**Looking for the right degree of spin polarisation near the Fermi level among crystals that contain oxygen**

The question is which of 10 crystals that contain oxygen reaches a degree of spin polarisation near the Fermi level of 60 %, give or take 3 %. Each candidate gets its own PBE+D3(BJ) calculation in the unnamed plane-wave code.

For guidance, this is the known mean atomic mass of each candidate:

```
candidate        mean atomic mass (u)
VBrO (Pmmn)                     48.95
CoNiO4 (P2/m)                   30.27
VWO4 (P-6m2)                    49.80
FeCoO4 (P2/m)                   29.80
RuWO4 (P-6m2)                   58.15
Mg2CuHgO4 (R3m)                 47.09
VClO (Pmmn)                     34.13
VAuO2 (R-3m)                    69.98
NaTiWO4 (P3m1)                  45.53
CuSnO2 (Imma)                   53.56
```

Looking at earlier results for crystals that contain oxygen, we see that a higher mean atomic mass usually comes with a lower degree of spin polarisation near the Fermi level. That tells us where to look.

Starting with CoNiO4, the result is 78 %. The value being too high, the search turns to VClO, which has a higher mean atomic mass (34.13 u). Its calculated value is 100 %. So VClO took us further from the target, even though mean atomic mass said otherwise. Mean atomic mass is only a rough guide, and the search continues. Since the result is above the target, we pick VWO4 with its higher mean atomic mass of 49.80 u. That gives 61 %. This one meets the target of 60 % within the tolerance, which makes it the crystal we were after.